The task is to find, among 10 films with (0001) faces that contain tin, a crystal whose work function is 3.6 eV within 0.1 eV. Calculations with PBEsol in VASP 6.6.1 treat one candidate after another.

Previous calculations supply the following values of mean nearest-neighbour distance:

```
candidate       crystal structure                     film  mean nearest-neighbour distance (Å)
AlCu6Sn(0001)                   –   8 Å, Al at the surface                                2.575
Fe3Sn(0001)              P6_3/mmc                    6.4 Å                                2.485
Pt2Sn3(0001)             P6_3/mmc                    6.5 Å                                2.696
Mg3Sn(0001)              P6_3/mmc                   10.4 Å                                3.094
Cu3Sn(0001)                     –   8 Å, Sn at the surface                                2.600
In2Ag9Sn(0001)                  –   7 Å, In at the surface                                2.917
CrWSn4(0001)                    –   10 Å, W at the surface                                2.774
CrMoSn4(0001)                   –  10 Å, Mo at the surface                                2.770
GaCu6Sn(0001)                   –   8 Å, Ga at the surface                                2.575
Ag3Sn(0001)                     –   7 Å, Sn at the surface                                2.932
```

Previous work on films with (0001) faces that contain tin shows that their mean nearest-neighbour distances and work functions mostly move in opposite directions, which guides the selection.

The calculation for In2Ag9Sn(0001), the first candidate, gives 4.5 eV.

To lower the result, we choose Mg3Sn(0001), whose mean nearest-neighbour distance of 3.094 Å is larger. The calculation gives 3.7 eV.

The search stops here, since this crystal meets the requirement. It took two runs.